Finding the crystal among crystals of space group P3m1 with the wanted density

The task is to pick out, from 10 crystals of space group P3m1, one with a density of 5.68 g/cm³ within 0.20 g/cm³. The candidates are calculated singly with r2SCAN in the unnamed code.

Below is the mean atomic mass for every candidate, known before the search starts.

```
candidate,mean atomic mass (u)
AlGaSbAs,73
NbWSiC,79
AlBPN,21
Hg3TeS2,132
YAlN2,36
Al4GaP7N12,23
AlGa5SbP5,54
Al2BiAs,84
ZnCd5Te6,116
Zn4TeSe2S,72
```

For crystals of space group P3m1, past results suggest that a higher density usually comes with a higher mean atomic mass. We pick candidates with that in mind.

1. The search opens with Hg3TeS2. Its density is 7.56 g/cm³.
2. The value is too high, so we went for Al2BiAs, which has a lower mean atomic mass of 84 u. It gives 5.15 g/cm³.
3. That is too low, so we moved to a crystal with a higher mean atomic mass: ZnCd5Te6, at 116 u. It gives 5.65 g/cm³.

So this is the crystal we were looking for, and the search ends after three runs.